# Finding the share of Sb replaced by As that gives YSb (rock salt) a chosen density

Here the task is to find the share of Sb replaced by As that brings the density of YSb (rock salt) to 5.85 g/cm³, with a tolerance of 0.02 g/cm³. The runs are done with PBE in VASP 6.6.1. I can only run the calculation at 0, 33.3, 66.7 and 100 %, so I will restrict the search to these settings.

At 100 % I obtain 5.50 g/cm³.

Since the first run sat at the edge of the range and fell short, I can only move in one direction. I take 33.3 % and obtain 5.76 g/cm³.

The linear estimate from the last two runs is about 10 %. The nearest setting I can use is 0 %, and there I obtain 5.86 g/cm³.

The result lies within the tolerance of the target, so I am done after three runs.